This section determines the biaxial strain in the (100) plane that gives Ta2O5 (Pmmn) a density of 7.441 g/cm³, within 0.020 g/cm³, from r2SCAN calculations in the unnamed code. The available settings are limited to -1.6, -0.8, 0, +0.8 and +1.6 %.

The search begins at -0.8 %, which gives 7.661 g/cm³. We know that stretching a crystal usually lowers its density. As the present value is too high, the search continues with +0.8 % and obtains 7.515 g/cm³. The last two runs define a straight line that meets the target at about +1.61 %. We therefore calculate at +1.6 %, the nearest option, which gives 7.441 g/cm³. This value is within the tolerance, which ends the search.